Using SevenNet-0 in SevenNet, we calculate the Debye temperature of 10 crystals that contain silicon one at a time until one reaches 327.6 K, within 10.0 K.

The next table collects the volume per atom for each candidate, as found in earlier calculations.

| candidate | structure | volume per atom (Å³) |
|---|---|---|
| Hf3Pt2Si3 | Cmcm | 16.933 |
| Ni3PdSi8 | Cmmm | 14.066 |
| VWSi2 | Pmc2_1 | 13.789 |
| TiCoNiSi6 | P3m1 | 14.220 |
| PdRuSiGe | Pmn2_1 | 15.042 |
| HfNiSi | half-Heusler | 16.302 |
| HfTiSiGeO8 | I-4m2 | 10.982 |
| GdSiO | R-3m | 17.642 |
| NbSiC2 | P3m1 | 12.316 |
| ZrSiC2 | P6_3mc | 13.160 |

The choice follows a trend seen in earlier results for crystals that contain silicon. Those with a larger volume per atom mostly have a lower Debye temperature.

We start with GdSiO, whose Debye temperature comes out at 274.4 K. Too low. A smaller volume per atom should help, so we try Hf3Pt2Si3 (16.933 Å³) and get 223.9 K. The value for Hf3Pt2Si3 departs from the target, against expectation. We keep in mind that the volume per atom is only a guide, and go on. Since the value lies below the target, we move to a smaller volume per atom and take PdRuSiGe, at 15.042 Å³. It yields 287.2 K. A straight line through the last two results puts the target at a volume per atom of about 13.835 Å³. Of the candidates left, VWSi2 comes nearest (13.789 Å³), and it gives 320.8 K. The result lies within the tolerance of the target, which makes this the crystal we seek.